At which share of Ge replaced by Si does the lattice parameter c of TiCo6Ge6 (P6/mmm) come to 7.492 Å, within 0.010 Å? I answered this with PBEsol calculations in VASP 6.6.1. The available settings are 0, 33.3, 50, 83.3 and 100 %. No runs are possible between or beyond these values.

I started at 0 %, which gave 7.627 Å.

The first run, made at the limit of the available settings, produced a value that was too high. All remaining candidates therefore lay on one side of it, and of these I took 50 %, which gave 7.518 Å.

Since the last step helped but fell short, I moved on to 83.3 %, which gave 7.455 Å.

This search ended without a match. 50 % and 83.3 % are next to each other among the available settings, and their results enclose 7.492 Å, yet both fall outside the tolerance. I record 50 % as the closest, with 7.518 Å. Interpolating linearly between them puts the target at about 64 %.